# Searching among crystals of space group R-3 for a chosen Debye temperature

The aim is to find which of 11 crystals of space group R-3 has a Debye temperature of 340.61 K, within 20.00 K. The Debye temperature is calculated with r2SCAN in VASP, one candidate at a time. For all candidates, the mean atomic mass is known in advance, as shown below.

| candidate | mean atomic mass (u) |
|---|---|
| Si | 28.09 |
| BaSnO3 | 60.81 |
| SnPbO3 | 74.78 |
| C | 12.01 |
| PdPt3Te8 | 142.71 |
| CaSnO3 | 41.36 |
| PdPt3Se8 | 110.29 |
| Te | 127.60 |
| CoPtH6 | 32.51 |
| KTaO3 | 53.61 |
| YScO3 | 36.37 |

The search is guided by a trend seen in earlier results for crystals of space group R-3, where a higher mean atomic mass mostly comes with a lower Debye temperature.

For Si, the first candidate, the result is 665.63 K.

The result lies above the target, so the next choice is KTaO3, with a higher mean atomic mass of 53.61 u. This gives 338.13 K.

This crystal is therefore the one that was looked for, and the search ends here.